### On the biaxial strain in the (0001) plane required for a chosen Fermi velocity in ZrVN2 (P-3m1)

This study identifies, by calculation, the biaxial strain in the (0001) plane required for the Fermi velocity of ZrVN2 (P-3m1) to equal 3.228 ×10⁵ m/s within 0.040 ×10⁵ m/s. All runs use PBEsol as implemented in the unnamed plane-wave code. The settings considered here are limited to -4.5, -3, -1.5 and 0 %.

Starting at -4.5 %, we obtain 3.863 ×10⁵ m/s.
The starting setting lay at the end of the available range and produced a value that was too high. Only settings on one side are thus admissible, and -3 %, tested next, gives 3.597 ×10⁵ m/s.
From a linear estimate through the last two points, the target should lie at roughly -0.9 %. At -1.5 %, the closest available setting, we obtain 3.348 ×10⁵ m/s.
The last step went the right way but stopped short of the target, so 0 % is tried next, returning 3.144 ×10⁵ m/s.
The search terminates without success. The settings -1.5 % and 0 %, which are neighbours in the available range, bracket 3.228 ×10⁵ m/s without either meeting the tolerance. Of these, 0 % comes closest, with 3.144 ×10⁵ m/s, and linear interpolation suggests approximately -0.6 %.